Which of 12 crystals that contain calcium has a maximum zone-centre phonon frequency without LO shift of 692.99 cm⁻¹, within 30.00 cm⁻¹? Candidates are calculated one at a time with PET-OMat-S in UPET. From earlier runs, the bulk modulus of each candidate is as follows.

| candidate | structure | bulk modulus (GPa) |
|---|---|---|
| CaZrAl8 | C2/m | 65 |
| Sr2CaMgCu4Sb4 | C2/m | 46 |
| CaRh2O6 | P-31m | 90 |
| CaBe3O4 | I-42m | 141 |
| CaCoNiSn2 | I-4m2 | 66 |
| Ca3Gd2Mg3 | R-3m | 26 |
| Ca2ZnPt | Amm2 | 44 |
| Ca2CoWO6 | Fm-3m | 149 |
| CaCuBi | half-Heusler | 51 |
| CaPbTe2 | R-3m | 37 |
| CaHfPt10 | P6/mmm | 188 |
| CaTiCuH6 | F-43m | 59 |

Among crystals that contain calcium, a higher bulk modulus has mostly gone with a higher maximum zone-centre phonon frequency without LO shift in earlier results, so the choice is made with that in mind. Starting with CaCuBi, the result is 179.35 cm⁻¹. The result lies below the target, so the search moves to a higher bulk modulus. CaRh2O6, at 90 GPa, gives 588.87 cm⁻¹. Too low. Next is CaBe3O4, which has a higher bulk modulus (141 GPa), giving 706.63 cm⁻¹. Found it. This crystal meets the tolerance after three runs.